Calculations with r2SCAN in the unnamed code are used to find the strain along [110] under uniaxial stress at which the mean nearest-neighbour distance of AlSb (zinc blende) equals 2.658 Å within 0.001 Å. The available settings are -2.4, -1.6, -0.8 and 0 %. No other setting can be run.

The first run, at 0 %, gives 2.675 Å. It is known that stretching a crystal usually moves its atoms apart. Because the current value is too high, the next run used -0.8 % and obtained 2.668 Å. A linear estimate puts the target at roughly -1.94 %, so the next run is at -1.6 %, the closest setting. It gives 2.662 Å. Drawing a straight line through the last two results puts the target near -2.13 %. The run at -2.4 %, the nearest setting, gives 2.656 Å. No available setting meets the tolerance. The target of 2.658 Å falls between the results of the adjacent settings -2.4 % and -1.6 %, with -2.4 % the closer at 2.656 Å. By linear interpolation the target would be reached at about -2.13 %.